## Which of the crystals that contain carbon has the wanted mean nearest-neighbour distance

We search among 11 crystals that contain carbon for one with a mean nearest-neighbour distance of 2.52 Å within 0.04 Å, computing one candidate after the other with PET-MAD-S 1.6 in UPET.

The mean atomic mass is known beforehand for every candidate, as the table shows.

```
candidate  structure  mean atomic mass (u)
Ti4Si3C         Fmmm                    36
Lu6ZnGeC2     P4/mmm                   121
Nb5MoC3N3       P3m1                    53
HfTa4C5         C2/m                    96
Hf2CN           Pnnm                    96
Zr2SeC          R-3m                    68
AgCNO            R3m                    37
Si3GeSnC3         Pm                    39
Sn2C            Imma                    83
Mg2ZnC3N6       C2/m                    20
TiSi2C3       P6_3mc                    23
```

Among crystals that contain carbon, a higher mean atomic mass mostly goes with a larger mean nearest-neighbour distance, according to earlier results. This guides our choice of candidates. The first candidate is AgCNO, and its mean nearest-neighbour distance comes out as 1.49 Å. We need a higher mean atomic mass and take Lu6ZnGeC2, with 121 u. It returns 2.51 Å. The result satisfies the target 2.52 Å, so the search ends here. It takes two runs.